This search looks for an ionisation energy of 6.88 eV, within 0.20 eV, among 14 films with (100) faces that contain oxygen. Each candidate is calculated in turn, using r2SCAN in VASP 6.6.1. Earlier calculations provide the band gap for all candidates, as listed here.

| candidate | crystal structure | film | band gap (eV) |
|---|---|---|---|
| TiGeO4(100) | I-4m2 | 7.4 Å | 3.40 |
| ZrSeO(100) | P4/nmm | 5.5 Å | 1.15 |
| ZrO2(100) | P4_2/nmc | 10.8 Å | 4.01 |
| Sc2O3(100) | C2/m | 16.9 Å | 4.31 |
| TiO2(100) | rutile | 4.6 Å | 3.64 |
| Mg2Ge3O8(100) | C2/m | 14.6 Å | 3.94 |
| Hf2N2O(100) | C2/m | 11.1 Å | 2.24 |
| LaZnSbO(100) | P4/nmm | 6.3 Å | 0.35 |
| ZnSn2O3(100) | C2/m | 4.4 Å | 0.95 |
| HfTiO4(100) | Pmma | 5.8 Å | 2.72 |
| GeO2(100) | rutile | 6.6 Å | 3.02 |
| TiWO5(100) | Pmn2_1 | 3.8 Å | 3.06 |
| ThGeO4(100) | I4_1/amd | 10.9 Å | 4.34 |
| CaCu2O3(100) | Pmmn | 8.1 Å | 0.47 |

The search relies on a rule for films with (100) faces that contain oxygen. From earlier results, those with a larger band gap mostly show a higher ionisation energy.

1. The search begins with TiWO5(100), which gives 7.20 eV.
2. The result is above the target. Next is HfTiO4(100), whose band gap is smaller, at 2.72 eV. It gives 6.78 eV.

This crystal is the match. The search took two runs.